The question here is at which share of Sn replaced by Ge the lattice parameter b of Si5Sn3 (Pm) reaches 4.0172 Å, within 0.0100 Å. We answer it with PBE calculations in VASP. The available settings are limited to 0, 33.3, 66.7 and 100 %.

Our first try is at 33.3 %, which gives 4.0905 Å.
Too high so far. To see which way the value moves, we make a second run at 66.7 %, which gives 4.0149 Å.
This lies within the tolerance around the target of 4.0172 Å, and the search stops after two runs.
An interpolation between the runs puts exactly 4.0172 Å at about 65.7 %.